The task is to find, among 13 point defects in crystals that contain arsenic, a crystal whose change in volume per atom is -1.9 % to within 0.2 %. Each candidate is calculated in turn with PBEsol, using VASP 6.6.1.

From earlier calculations we know the distance to the site's neighbours of each candidate, and these values are collected in the table that follows.

| candidate | crystal structure | defect | mean distance to neighbours (Å) |
|---|---|---|---|
| Al2InAsP2 | P3m1 | Ge-doped, cell of 24 atoms | 2.4348 |
| InAs | wurtzite | C-doped, cell of 36 atoms | 2.2164 |
| AlIn3As4 | P-43m | Fe-doped, cell of 32 atoms | 2.3898 |
| TaCd2SbAs4 | Pmm2 | Si-doped, cell of 32 atoms | 2.5830 |
| Ga6SbAs5 | R3 | Si-doped, cell of 24 atoms | 2.4330 |
| Al2Ga2SbAs3 | P-4m2 | Ge-doped, cell of 32 atoms | 2.4774 |
| Cd2AsCl | R3m | 25% S, +2.4% biaxial strain in the (0001) plane | 2.6139 |
| BaPd2As2 | P4/mmm | 25% Sb | 2.7391 |
| TaNbAs2 | Imm2 | 11.1% Ti, +0.5% biaxial strain in the (001) plane | 2.5881 |
| Sr2Sc2As2C | P-6m2 | N-doped, cell of 28 atoms | 2.2583 |
| Ga3As2P | P3m1 | N-doped, cell of 36 atoms | 2.0600 |
| Ga2In4As3P3 | P3m1 | O-doped, cell of 36 atoms | 2.2510 |
| Ga3Sb2As | P3m1 | P-doped, cell of 24 atoms | 2.4081 |

Among point defects in crystals that contain arsenic, earlier results show that the change in volume per atom is mostly larger when the distance to the site's neighbours is larger, which gives us a sensible order in which to test the candidates. As a first candidate we take C-doped InAs, which gives -3.3 %. Too low. A crystal with a larger distance to the site's neighbours should bring us closer, so we try Fe-doped AlIn3As4 with 2.3898 Å, which gives -1.9 %. The search among the crystals is complete, since this one meets the target of -1.9 %.